## Search for the biaxial strain in the (0001) plane at which ZrHfN2 (P-6m2) reaches a target mean nearest-neighbour distance

It is to be determined at which biaxial strain in the (0001) plane the mean nearest-neighbour distance of ZrHfN2 (P-6m2) reaches 2.2690 Å, within 0.0010 Å. This is answered by calculations with PBEsol in GPAW 26.7.0. Only the settings 0, +0.8, +1.6 and +2.4 % are available for runs.

The first run is made at 0 % and gives 2.2609 Å.

The next setting is +0.8 %, since the value so far is too low and stretching a crystal usually moves its atoms apart. The run with +0.8 % returns 2.2697 Å. The target is thereby met within the tolerance, so no further runs are made.